We look for a crystal among 12 crystals that contain tantalum whose formation energy is −2.8157 eV/atom, to within 0.0900 eV/atom. Each candidate is calculated in turn, using PBE in CP2K. The known mean atomic mass of each candidate is given in the following table.

\begin{tabular}{lrr}
\hline
candidate & structure & mean atomic mass (u) \\
\hline
TaNbO5 & P1 & 51 \\
Ca3TaBiO7 & I4mm & 52 \\
Sr2TaVO6 & P4/mmm & 50 \\
Ti3Ta3Al2C4 & P3m1 & 66 \\
ScTaGe4 & F222 & 86 \\
TaNbO5 & I4mm & 51 \\
HfTi2Ta2N5 & R3m & 71 \\
Rb2ScTa2O8 & P4/mmm & 54 \\
Hf2TaNiSi4 & Pm & 89 \\
Hf5TaC4 & P3m1 & 112 \\
Ta2CuAgO6 & R32 & 63 \\
TaNbAg2O6 & R3 & 59 \\
\hline
\end{tabular}

Within crystals that contain tantalum, the mean atomic masses and formation energies from earlier results mostly rise together. A higher mean atomic mass thus points to a higher formation energy. This guides which candidate is tried next. First, Ta2CuAgO6 is calculated. The result is −2.0437 eV/atom. The target is lower than this result. A candidate with a lower mean atomic mass is therefore chosen. Sr2TaVO6, at 50 u, gives −2.9235 eV/atom. A straight line through the last two results puts the target at a mean atomic mass of about 52 u. Of the crystals left, Ca3TaBiO7 comes nearest with 52 u, and it gives −2.3733 eV/atom. The value is above the target. The next candidate needs a lower mean atomic mass. TaNbO5 (P1) has 51 u and gives −2.7682 eV/atom. TaNbO5 (P1) meets the target with −2.7682 eV/atom. The search took four runs.